The band gap is to be calculated, candidate by candidate, for 12 crystals that contain tin until one matches 3.66 eV within 0.10 eV. All runs use HSE06 in VASP. These calculations start from structures relaxed with PBEsol. The following table gives the known mean atomic mass of every candidate.

<table>
<tr><th>candidate</th><th>mean atomic mass (u)</th></tr>
<tr><td>SiGe4Sn (Imm2)</td><td>72.9</td></tr>
<tr><td>Cd2GeSnP4 (P1)</td><td>67.5</td></tr>
<tr><td>SiGe2SnO8 (Pm)</td><td>35.0</td></tr>
<tr><td>Ge4SnTe4S (R3m)</td><td>95.2</td></tr>
<tr><td>SnSbCl (P3m1)</td><td>92.0</td></tr>
<tr><td>Cu2SnS3 (Cc)</td><td>57.0</td></tr>
<tr><td>Cu2ZnSnS4 (I-42m)</td><td>54.9</td></tr>
<tr><td>ZrGe2SnO8 (Cmmm)</td><td>40.3</td></tr>
<tr><td>SnGeSiC (Pmn2_1)</td><td>57.9</td></tr>
<tr><td>Cs4SnTe4 (P-43m)</td><td>129.0</td></tr>
<tr><td>Sn3PbTe4 (Pm-3m)</td><td>134.2</td></tr>
<tr><td>CoCu2SnS4 (Fmm2)</td><td>54.1</td></tr>
</table>

Guided by earlier results for crystals that contain tin, in which the band gap is mostly smaller where the mean atomic mass is higher, the search proceeds accordingly.

We start with Ge4SnTe4S, which gives 0.67 eV.

Too low: the next candidate needs a lower mean atomic mass. SiGe2SnO8, at 35.0 u, yields 3.63 eV.

No further candidates need to be examined, since this crystal meets the tolerance.